Calculations with SevenNet-l3i5+D3(BJ), carried out in SevenNet, were used to determine the pressure at which the density of TiO2 (I4_1/amd) equals 4.07 g/cm³ within 0.01 g/cm³. Results exist for the settings 0, 3, 6, 9 and 12 GPa only. Intermediate settings were not computed.

Starting at 0 GPa, the value obtained is 3.84 g/cm³.

As pressure raises the density, and the value obtained so far was too low, the search continued with 3 GPa. The result was 3.91 g/cm³.

A straight line through the last two runs reaches the target at about 9.9 GPa. The nearest available setting is 9 GPa, which gives 4.03 g/cm³.

A linear estimate from the last two results places the target near 11.0 GPa. The closest setting, 12 GPa, gives 4.09 g/cm³.

No setting meets the tolerance. The target of 4.07 g/cm³ lies between the results for the neighbouring settings 9 GPa and 12 GPa, but neither is close enough. The closer of the two is 12 GPa, with 4.09 g/cm³. A straight line between the two results reaches the target at about 11.0 GPa.